## Selection of a crystal from indium vacancies by its defect formation energy

Sought: a crystal among 9 indium vacancies whose defect formation energy is 2.76 eV, within 0.20 eV. The defect formation energy is obtained with PET-OMat-S in UPET 0.3.1, for one candidate at a time.

For each candidate, the outward shift of the neighbours had already been calculated. These values are collected in the table below.

| candidate | crystal structure | defect | mean outward shift of neighbours (Å) |
|---|---|---|---|
| Ga2InSb3 | Cm | In vacancy (site 2 of 2), cell of 23 atoms | -0.317 |
| Al2GaInO6 | R3 | In vacancy, cell of 39 atoms | 0.111 |
| InAlN2 | P3m1 | In vacancy (site 1 of 3), cell of 35 atoms | 0.096 |
| InP | zinc blende | In vacancy, cell of 31 atoms | -0.169 |
| Al3InSb4 | Amm2 | In vacancy, cell of 31 atoms | -0.389 |
| Al2Ga2In3Sb7 | R3m | In vacancy (site 2 of 3), cell of 41 atoms | -0.421 |
| GaInAsP | P3m1 | In vacancy (next to 4 As), cell of 31 atoms | -0.369 |
| InP3 | R-3m | In vacancy, cell of 31 atoms | 0.048 |
| In2AsP | R3m | In vacancy (next to 3 As and 1 P), cell of 27 atoms | -0.304 |

A trend known from earlier results for indium vacancies was used: a larger outward shift of the neighbours mostly goes with a higher defect formation energy. The first candidate is the In vacancy in Ga2InSb3, and its defect formation energy comes out as 1.90 eV. With the result too low, the In vacancy in InP is taken next, as its outward shift of the neighbours of -0.169 Å is larger. It gives 3.69 eV. A straight line through the last two results puts the target at an outward shift of the neighbours of about -0.246 Å. Of the remaining candidates, the In vacancy in In2AsP comes closest (-0.304 Å), and it gives 3.25 eV. The search was stopped after three runs. An outward shift of the neighbours between -0.317 Å and -0.304 Å is expected for the wanted crystal, as inferred from the results collected and from the rule followed in the search. None of the candidates left untried lies in that interval. Of the crystals computed, the In vacancy in In2AsP came closest, with 3.25 eV.